A band gap of 1.3 eV, within 0.1 eV, is the target. The 13 candidates are crystals that contain antimony, and each is calculated individually with mBJ in VASP. The structures were not relaxed at the level used here. They were relaxed beforehand with PBEsol.

For all candidates, the mean atomic mass is known in advance. It is listed in the following table.

```
candidate,structure,mean atomic mass (u)
GaInSb2,R3m,107
Al3In3Sb4As2,Cm,89
SbAs,R3m,98
PbSb2O6,P-31m,61
In5SbP4,I-4,82
NaSbS2,R-3m,52
AlGa3In2Sb6,Cm,100
NaLi5Sb2,P3m1,38
Al3BSb4,Amm2,72
CsHgSb,P6_3/mmc,152
Sr2GaSbO6,P4/mcc,46
B3SbAsP,P3m1,43
GaInSbAs,Pmm2,95
```

Earlier results for crystals that contain antimony point to a relation between mean atomic mass and band gap. A higher mean atomic mass mostly comes with a smaller band gap. The search is guided by this relation.

The first candidate, CsHgSb, gives 0.0 eV. Since the result is too low, GaInSb2 is chosen next for its lower mean atomic mass of 107 u. It yields 0.2 eV. Being below the target, this calls for a candidate with a lower mean atomic mass. Al3BSb4, at 72 u, gives 0.2 eV. A result that is too low calls for a lower mean atomic mass. The candidate NaLi5Sb2 has 38 u. It yields 1.3 eV. This crystal is therefore the one that was sought.